Runs with PBEsol in CP2K are used to find the pressure at which LaFeO3 (R-3c) reaches a maximum atomic spin moment of 2.81 μB. A deviation of up to 0.03 μB is accepted. Calculations are available only at 0, 4, 8 and 12 GPa.

Run 1 is at 0 GPa and gives 3.11 μB. A value that is too high came from the first run. That run used a setting at the end of the range. The remaining candidates all lie on one side. 8 GPa comes next. The result is 2.70 μB.

A linear estimate from the last two runs puts the target near 5.9 GPa. The closest setting that can be used is 4 GPa. The run there gives 2.79 μB. This value is close enough to the target. The search is complete.

For reference, the following table gives every run in the order in which it was made.

| pressure (GPa) | max. spin moment of an atom (μB) |
|---|---|
| 0 | 3.11 |
| 8 | 2.70 |
| 4 | 2.79 |